The aim is to find the thickness of a film with (100) faces at which the band gap of BaLi2GeS4 (I-42m) equals 2.73 eV, within a tolerance of 0.03 eV. The calculations use r2SCAN in VASP. The set of settings at which calculations were possible is limited to 6.7, 10, 13.4 and 16.7 Å.

At 16.7 Å, the initial run yields 2.53 eV.

A value that is too low at an extreme setting leaves only one direction open. Accordingly, 10 Å was examined next, and it gave 2.71 eV. Since this agrees with the target of 2.73 eV to within the tolerance, the search concludes after two runs.